The goal here is to find the pressure at which KTi2BiO6 (P4/mmm) has a lattice parameter a of 3.90 Å, within 0.01 Å. We answer this with PET-OMat-S, using UPET. The runs can only be made at the following settings: 0, 2.5, 5 and 10 GPa.

We start at 0 GPa. This gives 3.94 Å. At this point the value is too high. It is known that pressure usually shortens the lattice parameters, so the search moves to 5 GPa. The result there is 3.90 Å. That is close enough to 3.90 Å, and no further runs are needed.